This search asks which strain along [11-20] under uniaxial stress gives Ni3Sn2PCl (R3m) a density of 6.705 g/cm³, with a tolerance of 0.005 g/cm³. The answer comes from a series of calculations with PET-OMat-S in UPET. Only -2, -1, 0, +1 and +2 % are available as settings for the runs, and any answer must be chosen from among them.

The first run is made at 0 % and gives a value of 6.758 g/cm³. With a value that is too high, we can use what physics tells us to pick the next setting. In this case stretching a crystal usually lowers its density, which points toward +1 %, and that setting gives 6.731 g/cm³. A linear estimate from the last two runs points to roughly +2.0 %. The nearest setting we can use is +2 %, which gives 6.704 g/cm³. We have found the setting we were looking for: +2 % gives 6.704 g/cm³, which meets the target of 6.705 g/cm³ after three runs.